### Finding the share of As replaced by Sb that gives AlGa3In2As6 (Cm) a target Debye temperature

This search looks for the share of As replaced by Sb that brings the Debye temperature of AlGa3In2As6 (Cm) to 221.12 K, to within 1.00 K, using MACE-MPA-0+D3(BJ) calculations in MACE. The set of permitted settings is limited to 33.3, 50, 83.3 and 100 %.

The search starts at 83.3 %, where the result is 225.60 K.

With one result too high and no direction known, the next run goes to 50 %. It gives 240.44 K.

The linear estimate from the last two runs is about 93 %. The run at 100 %, the closest available setting, gives 220.81 K.

The result matches the target 221.12 K within the tolerance, so no further runs are needed.